# Selection of a crystal from crystals that contain iron by its density

We screen 8 crystals that contain iron for a density of 8.251 g/cm³, allowing 0.200 g/cm³, with sequential r2SCAN calculations in VASP. The candidates and their known mean atomic mass are as follows.

| candidate | structure | mean atomic mass (u) |
|---|---|---|
| Al2FeRuO6 | C2/m | 31 |
| Zr6FeTeS | P-6 | 85 |
| FeCoPd2 | Heusler | 82 |
| FeSe4 | C2/m | 74 |
| MnFeNiPt | P4mm | 91 |
| La2TiFeO6 | Fm-3m | 48 |
| HfFe2 | cubic Laves | 97 |
| Mn5FeSi2 | Amm2 | 48 |

We select candidates using earlier results for crystals that contain iron, in which a higher mean atomic mass mostly accompanies a higher density.

The first candidate is HfFe2, whose density comes out at 11.169 g/cm³. This is too high, so we turn to a crystal with a lower mean atomic mass: FeCoPd2, with a mean atomic mass of 82 u, gives 10.029 g/cm³. The value exceeds the target. We therefore choose FeSe4, whose mean atomic mass is lower at 74 u, and obtain 6.061 g/cm³. After three runs, we close the search without a suitable crystal. To meet the target of 8.251 g/cm³, the crystal needs a mean atomic mass between 74 u and 82 u according to the data and the search rule. No remaining candidate falls in this interval, and FeCoPd2 comes closest at 10.029 g/cm³.